Which of 12 crystals that contain silicon has a minimum direct gap of 4.94 eV, within 0.20 eV? The minimum direct gap is calculated with LDA in ABINIT, one candidate at a time. The structures come from an earlier relaxation with PBEsol. The mean atomic mass is already known for every candidate:

```
candidate   structure  mean atomic mass (u)
Si2GeO6            C2                 24.98
Si3N4          P6_3/m                 20.04
TiSiSn2O8        Cmm2                 36.78
ZrSi3Ge2N8         C2                 30.91
SiO2           P6_222                 20.03
SiO2           rutile                 20.03
SiGeO4           Cmmm                 27.45
MgSiN2          I-42d                 20.10
SiO2         I4_1/amd                 20.03
Si2CO6             C2                 18.24
HfSi3Ge2N8         C2                 37.15
Si9Ge             I-4                 32.54
```

The search relies on a trend seen in earlier results for crystals that contain silicon. Those with a higher mean atomic mass mostly have a smaller minimum direct gap.

For a start, Si2CO6 is taken. Its minimum direct gap is 6.35 eV.

The value lies above the target, so the next candidate needs a higher mean atomic mass. Si2GeO6, with 24.98 u, gives 4.82 eV.

This is the crystal the search was aiming for.